## The lattice parameter a of ZrPtSe4 (P2/m) as a function of pressure: work so far

For ZrPtSe4 (P2/m), the task is to tune the pressure until the lattice parameter a is 5.8445 Å, within 0.0090 Å. Each setting is calculated with rev-vdW-DF2 in VASP. The available settings are 0, 0.5, 1, 1.5 and 2 GPa, and any answer must come from this list.

A first run at 0 GPa yields 6.0271 Å. Our current value was too high. Physics helps here: pressure usually shortens the lattice parameters. That fixes the side of the next setting, 1 GPa, and the run there gave 5.9224 Å. We are closer but not there yet, so we continued in the same direction to 1.5 GPa. It gives 5.8817 Å. Taking a straight line through the last two runs, we expect the target near 1.96 GPa. The run at 2 GPa, the nearest setting available, gives 5.8468 Å. That meets the target of 5.8445 Å within the tolerance, which ends the search after four runs.